The task is to find, among 10 crystals of space group P3m1, a crystal with an isotopically pure lattice thermal conductivity at 300 K of 29 W/(m K), within 2 W/(m K). Candidates are calculated one after another with r2SCAN in the unnamed plane-wave code.

The transverse speed of sound of each candidate is known from earlier calculations and is listed in the following table.

```
candidate	transverse speed of sound (km/s)
GaIn2SbAs2	2.29
Si5Ge	4.83
Si5Sn	4.21
Ga2InSbAs2	2.50
Al2GaSbAs2	3.02
AlIn2AsP2	2.89
Mg2ZnCdO4	2.80
GaAlAs2	3.18
Ga2InAs2P	2.84
ZnCdO2	1.99
```

In earlier results for crystals of space group P3m1, the transverse speed of sound and the isotopically pure lattice thermal conductivity at 300 K mostly rise together: a higher transverse speed of sound goes with a higher isotopically pure lattice thermal conductivity at 300 K. This is used to select the next candidate.

We begin with ZnCdO2, which gives 6 W/(m K). Too low. We move to a higher transverse speed of sound and take Ga2InAs2P, whose transverse speed of sound is 2.84 km/s. The result is 19 W/(m K). The last two results indicate, by a linear estimate, a transverse speed of sound of roughly 3.49 km/s. Among those left, GaAlAs2 with 3.18 km/s is nearest, and its result is 37 W/(m K). From the last two results, a linear estimate places the target near a transverse speed of sound of 3.03 km/s. Al2GaSbAs2, with 3.02 km/s, is the nearest candidate left and gives 30 W/(m K). Since this is within the tolerance, this crystal is the one that was looked for.